This section searches 15 crystals of three elements for a volume per atom of 12.50 Å³, with a tolerance of 0.80 Å³. Each candidate is calculated in turn with PET-OMat-S using UPET. For all candidates, the mean atomic mass is already available, as listed below.

```
candidate  structure  mean atomic mass (u)
Co2NiAg       P4/mmm                 71.11
Al2Ni3Ag3       Pmm2                 69.21
Al12CuIr3       Pmm2                 60.25
Ge2Sb2Se5         Cm                 87.07
TiWTe8          P422                125.25
Ta3VSi4         Pmmm                 88.27
MgRuP2           R3m                 46.83
Sn2TeSe       P4/nmm                111.00
CdZnS2            Pm                 60.48
Si3Sn2C5          Cm                 38.17
LaTiPb4       P6/mmm                169.26
TiPdGe         P-62m                 75.64
AlGa5N6           Pm                 38.30
Cr3W2N5        P-6m2                 59.37
RbFeTe2         C2/c                 99.13
```

Earlier results for crystals of three elements show that those with a higher mean atomic mass mostly have a larger volume per atom. This guides the choice of candidates.

Starting with Al12CuIr3, the volume per atom is found to be 15.63 Å³. The result lies above the target. The search therefore moves to MgRuP2, whose mean atomic mass is lower at 46.83 u, and obtains 20.75 Å³. The result for MgRuP2 moved away from the target, against the rule of thumb, so the mean atomic mass does not account for everything. The search continues. To bring the value down, the next candidate is Si3Sn2C5, with a lower mean atomic mass of 38.17 u. Its result is 12.61 Å³. This crystal matches the target 12.50 Å³, so the search stops here after three runs.